The aim is to find the pressure at which ZnCdH2F2 (Cmmm) has a lattice parameter a of 5.6069 Å (within 0.0200 Å), using optB88-vdW calculations carried out with SIESTA 5.4.2. Only the settings 0, 5, 10 and 15 GPa were accessible in the calculations.

The first run, at 0 GPa, gives 6.0306 Å. Because pressure usually shortens the lattice parameters, a result that is too high points to 5 GPa as the next setting. That run gives 5.8533 Å. From a straight line through the two most recent results, the target should be met at roughly 11.9 GPa. At 10 GPa, the nearest available setting, the result is 5.7182 Å. A straight line through the last two runs reaches the target at about 14.1 GPa. The nearest available setting is 15 GPa, which gives 5.6137 Å. The result meets the target of 5.6069 Å within the tolerance, which ends the search.

For reference, the runs discussed above are summarized below in chronological order.

<table>
<tr><th>pressure (GPa)</th><th>a (Å)</th></tr>
<tr><td>0</td><td>6.0306</td></tr>
<tr><td>5</td><td>5.8533</td></tr>
<tr><td>10</td><td>5.7182</td></tr>
<tr><td>15</td><td>5.6137</td></tr>
</table>